The task is to find the biaxial strain in the (010) plane at which Zn2NiCu (Pmmm) has a mean nearest-neighbour distance of 2.5551 Å, to within 0.0010 Å. The mean nearest-neighbour distance is calculated with PET-OMat-S in UPET 0.3.1. Runs are possible at -2.4, -1.2, 0, +1.2 and +2.4 % and at no other setting.

A first run is made at -1.2 %, and it gives 2.5631 Å.

The value lies above the target, but from one run we cannot tell which way to move. A run at +1.2 % gives 2.5496 Å.

A linear estimate based on the last two runs gives about +0.2 %. Running at the nearest setting, 0 %, yields 2.5549 Å.

The search is therefore complete after three runs, with the result within the tolerance.

The runs described so far are summarised in the following table, in the order they were made.

| strain (%) | mean nearest-neighbour distance (Å) |
|---|---|
| -1.2 | 2.5631 |
| 1.2 | 2.5496 |
| 0 | 2.5549 |